The aim is to identify, among 12 crystals of space group Cm that contain selenium, a crystal whose band gap is 1.49 eV within 0.06 eV. Candidates are calculated sequentially with PBE, using GPAW. The crystal structures had been relaxed beforehand with PBEsol. The mean atomic mass of each candidate is already known and is listed below.

| candidate | mean atomic mass (u) |
|---|---|
| Cd4Se3S | 90 |
| Ge2Sb2Te3Se2 | 103 |
| Hf4TeSe2S5 | 97 |
| Mg2ZnHgSe4 | 79 |
| Cd3TeSe2 | 104 |
| Zn4Se3S | 66 |
| Mg2SnSe2O2 | 51 |
| MnCdSeS | 70 |
| Zn4Be2Te3Se3 | 75 |
| Cd6TeSe4S | 96 |
| Hg4Se3S | 134 |
| Zn4Te2SeS | 78 |

For crystals of space group Cm that contain selenium, earlier results indicate that the band gap is mostly smaller where the mean atomic mass is higher. This trend is used to select the next candidate.

1. The search begins with Ge2Sb2Te3Se2, which gives 0.00 eV.
2. As the result lies below the target, Zn4Se3S is chosen next for its lower mean atomic mass of 66 u. It yields 1.52 eV.

The result agrees with the target of 1.49 eV within the tolerance, and this crystal is therefore the one that was sought.